## Screening crystals that contain arsenic for a chosen minimum direct gap

I looked for a crystal among 11 crystals that contain arsenic whose minimum direct gap is 0.920 eV to within 0.050 eV, computing one at a time with WC in FLEUR. Relaxation was done separately, with r2SCAN.

Candidates and their known mean atomic mass:

| candidate | structure | mean atomic mass (u) |
|---|---|---|
| Zr2As2S | P-3m1 | 72.9 |
| GaAs | zinc blende | 72.3 |
| Al4GaAsP4 | R3m | 37.6 |
| FeAs2 | Pnnm | 68.6 |
| CdSiAs2 | I-42d | 72.6 |
| AlInAs2 | P-4m2 | 72.9 |
| BAs | zinc blende | 42.9 |
| MgSiAsP | I2_12_12_1 | 39.6 |
| KSnAs | P6_3mc | 77.6 |
| BaMgAsF | P4/nmm | 63.9 |
| Ga3AlAs4 | P3m1 | 67.0 |

The choice uses a trend from earlier results for crystals that contain arsenic: where the mean atomic mass is higher, the minimum direct gap is mostly smaller.

Starting with GaAs: 0.341 eV. Too low. A lower mean atomic mass should help, so the next candidate is BaMgAsF, with a mean atomic mass of 63.9 u. It gives 1.514 eV. A straight line through the last two results puts the target at a mean atomic mass of about 68.2 u. Closest among those left is FeAs2 (68.6 u), which gives 0.445 eV. A linear estimate from the last two points gives a mean atomic mass of about 66.5 u. Ga3AlAs4 (67.0 u) is nearest and gives 0.533 eV. Result: nothing found. To reach 0.920 eV, the crystal would need a mean atomic mass in the range 63.9 u to 67.0 u, judging by the runs so far and the search rule. None of the candidates not yet tried lies there. The closest was Ga3AlAs4, with 0.533 eV.